# Finding the biaxial strain in the (111) plane that gives Li2Se (antifluorite) a target strain normal to the plane

This search asks at which biaxial strain in the (111) plane the strain normal to the plane of Li2Se (antifluorite) reaches -0.478 %, within 0.090 %. MS2 calculations in GPAW answer it. The data set contains runs at -2, -1, +1 and +2 % only.

The search begins at -2 %, which gives 0.917 %.

Because the value is too high and a crystal that is stretched in a plane usually gets thinner across it, the search chooses +1 % next. That run returns -0.438 %. This lies within the tolerance, so the search stops.